Among 10 crystals of the CdI2 type, we look for a maximum zone-centre phonon frequency without LO shift of 243 cm⁻¹ within 9 cm⁻¹, calculating one candidate after another with PBE in GPAW.

The table lists the mean nearest-neighbour distance for each candidate, taken from earlier calculations.

| candidate | mean nearest-neighbour distance (Å) |
|---|---|
| LiAg2 | 2.7871 |
| Co2Ag | 2.4936 |
| Al2Tl | 2.9569 |
| LiAu2 | 2.7119 |
| NbMo2 | 2.7628 |
| CoCu2 | 2.5217 |
| LiCu2 | 2.5954 |
| V2C | 2.0299 |
| TaMo2 | 2.7593 |
| Sc2C | 2.2769 |

Earlier results for crystals of the CdI2 type show that those with a larger mean nearest-neighbour distance mostly have a lower maximum zone-centre phonon frequency without LO shift. This guides the choice of candidates.

Starting with Sc2C, we obtain 458 cm⁻¹.

The result exceeds the target. We move to a larger mean nearest-neighbour distance and take LiAu2 (2.7119 Å), which yields 400 cm⁻¹.

Too high. The next choice is Al2Tl, whose mean nearest-neighbour distance of 2.9569 Å is larger, and its result is 238 cm⁻¹.

The result is close enough to 243 cm⁻¹, and this crystal completes the search.